Longitudinal speed of sound screening across crystals that contain carbon

Question: which of 15 crystals that contain carbon has a longitudinal speed of sound of 6.789 km/s, within 0.100 km/s? Longitudinal speed of sound was calculated one candidate at a time with PET-MAD-S 1.6 in UPET.

Mean atomic mass is available for all candidates beforehand:

| candidate | structure | mean atomic mass (u) |
|---|---|---|
| Ga2CS | R-3m | 45.9 |
| Hf4Ta3C7 | C2/m | 95.8 |
| V2WCN2 | P3m1 | 54.3 |
| V4SiC3 | P6_3/mmc | 33.5 |
| ZrNbC2 | P4/mmm | 52.0 |
| Hf3Ti2NbC6 | C2/m | 66.3 |
| TiTa2CN2 | P-6m2 | 75.0 |
| ZrTa4W3C8 | R3m | 91.4 |
| ZrHf2C2N | P3m1 | 81.0 |
| Si4GeC3 | P-43m | 27.6 |
| TaVCN | P4/mmm | 64.5 |
| Ge9C | Cm | 66.6 |
| Hf3Nb5C5N3 | Amm2 | 68.9 |
| NbMoCN | Pmm2 | 53.7 |
| HfTiC2 | Pmmn | 62.6 |

In crystals that contain carbon, the mean atomic mass and longitudinal speed of sound have mostly moved in opposite directions in earlier results: a higher mean atomic mass, a lower longitudinal speed of sound. That is used to pick the next candidate.

The first run, for Si4GeC3, gives 9.623 km/s. Since the value is too high, a higher mean atomic mass is needed. TiTa2CN2, with 75.0 u, gives 6.372 km/s. Linear estimate from the last two points: mean atomic mass about 68.9 u. Nearest candidate left: Hf3Nb5C5N3 at 68.9 u. Result: 6.791 km/s. That is close enough to 6.789 km/s to be within the tolerance, so this crystal is the one sought.